The aim is to establish, by PET-OMat-S calculations in UPET 0.3.1, the biaxial strain in the (001) plane at which the volume per atom of Ni7IrSi8 (Cm) equals 12.70 Å³ to within 0.02 Å³. Calculations can only be run at the following settings: 0, +1, +2 and +3 %.

A first calculation at 0 % yields 12.46 Å³. With the current result too low, the search moves to +1 %, because stretching a crystal usually gives it more volume. The new value is 12.58 Å³. Drawing a straight line through the two most recent results puts the target near +2.0 %. At +2 %, the closest available setting, the result is 12.70 Å³. That is within tolerance. The required setting is +2 %, giving 12.70 Å³ against a target of 12.70 Å³, found in three runs.